We want to find the biaxial strain in the (0001) plane at which the volume per atom of AlAsO4 (P3_121) comes to 14.49 Å³, to within 0.06 Å³, and use SevenNet-l3i5+D3(BJ) calculations in SevenNet 0.13.0 for this purpose. The calculations can only be run at the following settings: 0, +1.5, +3 and +4.5 %.

The search begins at 0 %, where the value is 13.69 Å³. Our current result is too low. We know from physics that stretching a crystal usually gives it more volume. This points to +3 % as the next setting, and the calculation gives 14.32 Å³.

The linear estimate from the last two runs is about +3.8 %. The nearest available setting is +4.5 %, and there the value is 14.64 Å³. No setting meets the tolerance. The target of 14.49 Å³ falls between the results for the neighbouring settings +3 % and +4.5 %, and there is no setting between these two to try. Of the two, +4.5 % comes closer, giving 14.64 Å³. Interpolating linearly, we would expect the target near +3.8 %.

The following table summarises the runs made, keeping the order in which they were done.

```
strain (%),volume per atom (Å³)
0,13.69
3,14.32
4.5,14.64
```